For ZnBeS2 (R3m), we look for the strain along [0001] under uniaxial stress that gives a volume per atom of 17.126 Å³ within 0.008 Å³. Each run is a calculation with PET-MAD-S 1.6 in UPET. Only the settings 0, +0.5, +1 and +1.5 % can be used in the calculations.

The first run, at 0 %, gives 16.976 Å³.

It is known that stretching a crystal usually gives it more volume. With the present value too low, the search therefore continues with +0.5 %, and the result is 17.025 Å³.

From the last two runs, a linear estimate gives about +1.53 %. The next run is made at +1.5 %, the setting closest to it, with the result 17.126 Å³.

This result lies within the tolerance of the target, and the search ends here.